Crystals of four elements with a prescribed elastic constant C11

Task: find, among 11 crystals of four elements, a crystal whose elastic constant C11 is 329 GPa (tolerance 10 GPa). Method: PET-MAD-S 1.6, program: UPET 0.3.1, one candidate per run. For each candidate, the volume per atom is already available from previous calculations:

```
candidate           volume per atom (Å³)
AlIn2Sb2N (I-4m2)                   25.5
TaNb2VN4 (P3m1)                     10.3
InBAsN (R3m)                        14.8
LuYMgOs (F-43m)                     21.3
Mg2Cd2Te3Se (R3m)                   32.7
CuAgRhIr (P3m1)                     14.3
TiNbPtRu (P4mm)                     15.6
Cs2YAgCl6 (P4/mmm)                  32.0
KTiCuN2 (P-4m2)                     16.0
GaAg2BS4 (I-4)                      18.8
Al6SbAs3P2 (P3m1)                   23.1
```

Earlier results for crystals of four elements show that those with a larger volume per atom mostly have a lower elastic constant C11. This guides the choice of the next candidate.

The search begins with Cs2YAgCl6, which gives 62 GPa. Too low. Next is a crystal with a smaller volume per atom, namely GaAg2BS4 (18.8 Å³), which gives 102 GPa. The last result is too low, so the next candidate has a smaller volume per atom: TaNb2VN4, with 10.3 Å³. It gives 546 GPa. Linear estimate: volume per atom about 14.5 Å³. Nearest remaining candidate: CuAgRhIr, 14.3 Å³. Result: 330 GPa. The result is within the tolerance, so this is the crystal that was looked for.